At which strain along [100] under uniaxial stress does the transverse strain of ScAlN2 (P4/mmm) come to 0.206 %, within 0.040 %? This is answered by PBEsol calculations carried out in GPAW. The settings available for runs are limited to -2, -1, +1 and +2 %.

The first run, at −2 %, gives 0.371 %. It is known that a crystal that is stretched in one direction usually shrinks across it. With the current value too high, +1 % was therefore chosen next, and −0.176 % was obtained.

From a straight line through the last two results, the target is expected at about −1.1 %. The run at −1 %, the nearest possible, gives 0.182 %. This result lies within the tolerance of the target value, so no further runs were made.

A complete list of the runs, in chronological order, is given below.

| strain (%) | transverse strain (%) |
|---|---|
| −2 | 0.371 |
| 1 | −0.176 |
| −1 | 0.182 |